Searching among crystals of space group Cm for a set value of effective electron mass

The goal is to find, among 11 crystals of space group Cm, a crystal with an effective electron mass of 1.60 mₑ. A deviation of 0.06 mₑ is accepted. The effective electron mass of each candidate is computed separately with LDA in VASP. Earlier calculations give the minimum direct gap for every candidate. The following table lists them.

| candidate | minimum direct gap (eV) |
|---|---|
| Zn7Te5SeS | 0.979 |
| AlGa6InAs6P2 | 0.588 |
| TiZnTeO6 | 2.020 |
| Zn4TeSe3 | 0.825 |
| ScAlN2 | 2.302 |
| HfSiC2 | 0.763 |
| Li2MgSiSe3S | 2.533 |
| La3ScO6 | 3.594 |
| MgGe2SnN4 | 1.423 |
| YSc3InN5 | 1.225 |
| La2YScO6 | 3.462 |

Within crystals of space group Cm, the minimum direct gaps and effective electron masses from earlier results mostly rise together. A larger minimum direct gap thus points to a larger effective electron mass. This guides which candidate is tried next. Candidate one is ScAlN2. Its calculated effective electron mass is 0.54 mₑ. This is too low. A crystal with a larger minimum direct gap is next: La3ScO6, with 3.594 eV. It gives 2.38 mₑ. Too high, so we move to a smaller minimum direct gap. The candidate is Li2MgSiSe3S, at 2.533 eV. The calculation yields 0.25 mₑ. The target is estimated at a minimum direct gap of about 3.205 eV by a straight line through the last two points, and La2YScO6, with 3.462 eV, is the closest remaining choice. It gives 1.56 mₑ. La2YScO6 meets the target with 1.56 mₑ. The search took four runs.